Calculations with PET-OMat-S (UPET) are used to find the strain along [0001] under uniaxial stress that brings the volume per atom of Pt2Si (P-62m) to 14.984 Å³, within 0.009 Å³. Calculations are available only at the following settings: 0, +1.2, +2.4 and +3.6 %.

At 0 %, the initial calculation yields 14.871 Å³.

It is known that stretching a crystal usually gives it more volume. As the value so far is too low, the search moves to +2.4 %, which gives 14.987 Å³.

This agrees with the target within the tolerance. The search ends after two runs.